## Data for crystals that contain nickel: locating a given formation energy

Calculations with LDA in VASP are used to find, among 12 crystals that contain nickel, one whose formation energy is -0.67 eV/atom within 0.03 eV/atom. Candidates are taken one at a time.

Values of the mean nearest-neighbour distance for all candidates, obtained in earlier calculations, are collected in the table below.

| candidate | structure | mean nearest-neighbour distance (Å) |
|---|---|---|
| ZrNiSi2Ge2 | F222 | 2.6445 |
| NiMoSi | half-Heusler | 2.3830 |
| CoNiGe4 | R-3m | 2.3972 |
| NiRu2 | P-3m1 | 2.5686 |
| NiRu3Si8 | Cmmm | 2.3539 |
| Co4NiCuS8 | F-43m | 2.1702 |
| TiCoNi2Si2 | Pmc2_1 | 2.2672 |
| CoNiB2 | Amm2 | 1.9177 |
| ZnCdNi4O8 | F-43m | 1.9326 |
| Ni2SiGe | Pmc2_1 | 2.2721 |
| Al2Ni4BiSb | Pm | 2.4502 |
| Fe2Co2Ni | I4mm | 2.3740 |

Earlier results for crystals that contain nickel show that those with a larger mean nearest-neighbour distance mostly have a higher formation energy. This trend, which holds for crystals that contain nickel, guides the choice of candidates.

1. The first candidate is Ni2SiGe, with a formation energy of -0.48 eV/atom.
2. Too high, so the search moves to a smaller mean nearest-neighbour distance. TiCoNi2Si2, at 2.2672 Å, yields -0.67 eV/atom.

The crystal sought has therefore been found, after two runs.